### How to search films with (001) faces for a target work function

Which of these 11 films with (001) faces has a work function of 4.8 eV, to within 0.1 eV? To find out, we calculate the work function for one candidate at a time, using PBEsol in GPAW 26.7.0.

For each candidate, the mean nearest-neighbour distance is already known from earlier calculations. The table that follows lists them.

```
candidate       crystal structure                     film  mean nearest-neighbour distance (Å)
Zn2C(001)                P4_2/mnm                    8.2 Å                               1.9517
PtSi(001)                    Pnma                   11.8 Å                               2.4098
Sr5Si8Ge2(001)                  –   8 Å, Ge at the surface                               2.6517
MgCdAg(001)                     –  10 Å, Cd at the surface                               2.8313
YS(001)                 rock salt                   10.9 Å                               2.6921
CaLaBi4(001)                    –   9 Å, La at the surface                               3.1254
TiSi2(001)                   Cmcm                    8.9 Å                               2.4689
MnAlGe(001)                     –  12 Å, Al at the surface                               2.5564
NbC(001)                rock salt                   11.1 Å                               2.1675
NiS2(001)                    Pa-3                   11.0 Å                               2.1622
LuYAs2(001)                     –  12 Å, Lu at the surface                               2.8054
```

Earlier results for films with (001) faces show that those with a larger mean nearest-neighbour distance mostly have a smaller work function. We can use this to guide our choice among the candidates.

1. The first candidate is TiSi2(001). Its work function comes out as 4.5 eV.
2. Too low. So the next pick has a smaller mean nearest-neighbour distance. PtSi(001), with 2.4098 Å, gives 4.8 eV.

We can stop here: this crystal meets the target of 4.8 eV.